Search among crystals of two elements for a given maximum zone-centre phonon frequency without LO shift

Among 11 crystals of two elements, a crystal with a maximum zone-centre phonon frequency without LO shift of 486.7 cm⁻¹ is sought, within a tolerance of 20.0 cm⁻¹. Each candidate is calculated in turn, with LDA in GPAW. The candidates and their volume per atom, as obtained in earlier calculations, are as follows.

| candidate | structure | volume per atom (Å³) |
|---|---|---|
| InN | wurtzite | 14.958 |
| V3Ir | Pm-3n | 12.915 |
| TiH2 | fluorite | 6.823 |
| MnPd | CsCl type | 13.937 |
| ZnAg3 | Cmmm | 15.385 |
| InSb | zinc blende | 33.171 |
| FeSi | P2_13 | 10.494 |
| TaB2 | P6/mmm | 8.838 |
| ZrO2 | I4_1/amd | 13.709 |
| YB2 | P6/mmm | 11.516 |
| TaSi | P6_3/mmc | 19.919 |

Earlier results for crystals of two elements show that those with a larger volume per atom mostly have a lower maximum zone-centre phonon frequency without LO shift. This trend guides the choice of candidates here.

First, TaB2 was calculated, giving 826.5 cm⁻¹. The result exceeds the target. The next candidate is therefore ZnAg3, whose volume per atom is larger at 15.385 Å³. Its result was 213.9 cm⁻¹. Drawing a straight line through the previous two results pointed to a volume per atom of about 12.470 Å³. Among those left, V3Ir (12.915 Å³) was closest. Its result was 337.2 cm⁻¹. The straight line through the two latest results met the target at a volume per atom of about 9.920 Å³, and FeSi, at 10.494 Å³, was the nearest candidate left. It gave 489.1 cm⁻¹. This identifies the crystal in question, and no further candidates were examined.